# Volume per atom of Si (P6_3/mmc) as a function of strain along [1-100] under uniaxial stress

The strain along [1-100] under uniaxial stress at which the volume per atom of Si (P6_3/mmc) reaches 19.62 Å³, within 0.01 Å³, is sought by calculations with LDA in CP2K. Calculations can be carried out at -1, -0.5, 0, +0.5 and +1 % and at no other settings.

The first run, at 0 %, gives 19.56 Å³. The value obtained so far is too low. Since stretching a crystal usually gives it more volume, +1 % was run next, and 19.68 Å³ was obtained.

A linear estimate from the last two runs places the target at about +0.50 %. The run is made at +0.5 %, the nearest available setting, and gives 19.62 Å³. This lies within the tolerance of the target, and the search is stopped here.